### Target band gap of LiMnO2 (Pmmn): search over the pressure

The pressure is varied until the band gap of LiMnO2 (Pmmn) lies within 0.010 eV of 1.173 eV. The band gap is obtained with PBE in VASP 6.6.1. Only the settings 0, 2, 4 and 6 GPa are available for calculation.

A first calculation at 4 GPa gives 1.088 eV. The result is below the target. A second run at 2 GPa is needed to find the direction. It gives 1.173 eV. The deviation from 1.173 eV is within the tolerance. In total, the search took two runs.